### Which of the crystals of space group I-4m2 that contain lead has the wanted volume per atom

Search among 10 crystals of space group I-4m2 that contain lead for one with a volume per atom of 25.229 Å³, with a tolerance of 0.500 Å³. The volume per atom of each candidate is calculated in turn, with PBEsol in the unnamed plane-wave code. Already available for every candidate is the mean atomic mass, listed here.

| candidate | mean atomic mass (u) |
|---|---|
| Si4Pb | 63.91 |
| Ge2SnPb2C | 115.06 |
| Si4PbC5 | 37.96 |
| Si2Ge3Pb | 80.21 |
| GePb | 139.91 |
| Ge4Pb | 99.54 |
| Si3Ge5Pb2 | 86.18 |
| Au4GePb | 177.95 |
| Sn4Pb | 136.41 |
| SrCu4PbO4 | 61.30 |

Previous data on crystals of space group I-4m2 that contain lead link a higher mean atomic mass to a larger volume per atom in most cases, and that steers which candidate comes next. The search starts with Ge2SnPb2C, whose volume per atom comes out at 25.963 Å³. Too high. Next is Ge4Pb, which has a lower mean atomic mass (99.54 u), giving 26.175 Å³. Moving on, since the result for Ge4Pb went away from the target and does not fit the tendency. The mean atomic mass does not settle everything. With the value too high, Si3Ge5Pb2 comes next for its lower mean atomic mass of 86.18 u, and it gives 24.892 Å³. Found it. This crystal meets the tolerance after three runs.